### Ga3InAs4 (P-43m): the biaxial strain in the (001) plane required for a given minimum direct gap

The question was at which biaxial strain in the (001) plane the minimum direct gap of Ga3InAs4 (P-43m) reaches 0.318 eV, within 0.030 eV. It was answered by calculations with r2SCAN in VASP 6.6.1. Before these calculations, the structures were relaxed with PBEsol. The answer has to be looked for among -2.4, -1.2, 0, +1.2 and +2.4 %, since runs are possible at these settings only.

The search was started at -2.4 %, where 0.650 eV was obtained. Since the first run already used an extreme setting and its value came out too high, the search could only continue in one direction. The next run was made at -1.2 %, which gave 0.624 eV. The step brought the value closer, but not close enough, so 0 % was tried next, further in the same direction. It gave 0.588 eV. The direction was right but the step too short, so the search went on to +1.2 %, which gave 0.420 eV. By a linear estimate through the last two runs, about +1.9 % would be needed. At +2.4 %, the nearest setting available, 0.258 eV was obtained. The search ended without a suitable setting. The results for +1.2 % and +2.4 %, which are neighbours among the available settings, enclose the target of 0.318 eV, yet both lie outside the tolerance. +2.4 % comes closest, at 0.258 eV, and linear interpolation between the two gives about +2.0 % for the target.